Which of 15 crystals that contain ruthenium has a volume per atom of 17.956 Å³, within 0.400 Å³? The volume per atom is calculated with PET-OMAD-S in UPET, one candidate at a time. The table gives the known mean atomic mass for every candidate.

| candidate | structure | mean atomic mass (u) |
|---|---|---|
| Al4CoRu3 | Im-3m | 59 |
| In3Ru | P4_2/mnm | 111 |
| NiRu | R-3m | 80 |
| TiRuW2O8 | Pm | 54 |
| TaNbRu2Sb2 | P-4m2 | 120 |
| LaYRu6B4 | P6/mmm | 73 |
| Hf2Ru5N7 | C2/m | 69 |
| Ta2CuRu | P4mm | 132 |
| Ir3Ru4 | P3m1 | 140 |
| RuSbS | P2_1/c | 85 |
| Ru2Mo2CN3 | P3m1 | 56 |
| VRuO4 | Cmmm | 36 |
| HfRu3 | Cu3Au type | 120 |
| TaAlCoRu | P4mm | 92 |
| LaRu2Ge2 | I4/mmm | 97 |

Among crystals that contain ruthenium, a higher mean atomic mass has mostly gone with a larger volume per atom in earlier results, and the choice follows this.

The first candidate is In3Ru, with a volume per atom of 22.009 Å³. Too high. Next is NiRu, whose mean atomic mass is lower (80 u). Result: 12.044 Å³. A linear estimate places the target near a mean atomic mass of 98 u. Of the remaining candidates, LaRu2Ge2 (97 u) is closest and yields 18.334 Å³. The result meets 17.956 Å³ within the tolerance, and this crystal is the one looked for.